Using MACE-MPA-0 in MACE 0.3.16, I calculate the transverse speed of sound of 13 crystals that contain sulfur one by one until one comes to 1.879 km/s, within 0.060 km/s. I list the known mean atomic mass for each candidate here.

\begin{tabular}{lrr}
\hline
candidate & structure & mean atomic mass (u) \\
\hline
VTl3SeS3 & R3m & 105 \\
NaLi4Ag3S4 & P-43m & 42 \\
CsAlS2 & Fd-3m & 56 \\
Hg6TeSe2S3 & P3m1 & 132 \\
Mg2Zn3Se4S & R3m & 59 \\
Ca4Se3SO12 & Pm & 31 \\
HfSnSe2S2 & P1 & 87 \\
Mg3HgTe2S2 & P3m1 & 74 \\
Sc2Ni3S2 & R-3m & 47 \\
CdHgTeS & R3m & 118 \\
MnSnS3 & R3 & 54 \\
Eu2TeS & P4/mmm & 116 \\
NaLiMn2S4 & Pm & 34 \\
\hline
\end{tabular}

Among crystals that contain sulfur, earlier results show that a higher mean atomic mass mostly comes with a lower transverse speed of sound. So I use the mean atomic mass to decide which candidate to try.

The first candidate is VTl3SeS3, and its transverse speed of sound comes out as 1.275 km/s. I need a higher value, so I go to a crystal with a lower mean atomic mass. For Mg2Zn3Se4S, with 59 u, I get 2.324 km/s. The last two results, joined by a straight line, point to a mean atomic mass of about 79 u. I pick Mg3HgTe2S2, the nearest remaining candidate with 74 u, which gives 1.862 km/s. This is the crystal I was after, which ends the search.